## The strain along [001] under uniaxial stress at which Na2PtO2 (Immm) reaches a target volume per atom

At which strain along [001] under uniaxial stress does the volume per atom of Na2PtO2 (Immm) come to 13.64 Å³, within 0.01 Å³? We determine this with r2SCAN in the unnamed code. Only the settings 0, +0.5, +1 and +1.5 % are open to calculation.

At +1 %, the first run yields 13.60 Å³.

The value so far is too low. Since stretching a crystal usually gives it more volume, the next run moves to +1.5 %, which gives 13.64 Å³. The result meets the target within the tolerance, and the search stops after two runs.